For Sc3RuC4 (Immm), the density depends on the biaxial strain in the (001) plane. The aim is to find the setting that gives 5.40 g/cm³ within a tolerance of 0.01 g/cm³, and PBEsol calculations in the unnamed code are used for this. Only a limited set of settings is available for the calculations, namely -3, -2, -1 and 0 %.

The search is begun at 0 %, where 5.25 g/cm³ is found. The next setting is fixed by the observation that stretching a crystal usually lowers its density. As the present value is too low, the run is made at -2 %. It gives 5.40 g/cm³. The result agrees with the target within the tolerance, so the search is stopped after two runs.